Adjusting biaxial strain in the (001) plane to reach a target density in ZrBrN (Pmmn)

Calculations at the PBE+D3(BJ) level in VASP are used here to find at which biaxial strain in the (001) plane the density of ZrBrN (Pmmn) equals 4.710 g/cm³, within 0.008 g/cm³. We can run the calculations at -1.6, -0.8, 0, +0.8 and +1.6 %, and at no other settings.

A first run at 0 % comes out at 4.793 g/cm³. The value so far is too high. Because stretching a crystal usually lowers its density, the next run uses +0.8 %, which gives 4.751 g/cm³. A straight line through the last two runs reaches the target at about +1.58 %. The nearest available setting is +1.6 %, which gives 4.712 g/cm³. Here the result falls within the tolerance around the target 4.710 g/cm³, and the search ends.

The table below lists every run described above, in the order in which it was made.

```json
[
  {"strain (%)": 0, "density (g/cm³)": 4.793},
  {"strain (%)": 0.8, "density (g/cm³)": 4.751},
  {"strain (%)": 1.6, "density (g/cm³)": 4.712}
]
```